Goal of this workflow: a volume per atom of 12.11 Å³ (within 0.03 Å³) for BaSrTi2O6 (Fm-3m), reached by adjusting the pressure. Each run is a rigid-ion Morse calculation in LAMMPS. The set of settings that can be run is fixed to 0, 2.5, 5 and 7.5 GPa.

Our first setting is 0 GPa, which gives 12.46 Å³.

We know that pressure lowers the volume per atom. With the current value too high, the workflow steps to 5 GPa and obtains 12.11 Å³. The result falls within the tolerance, which completes the search.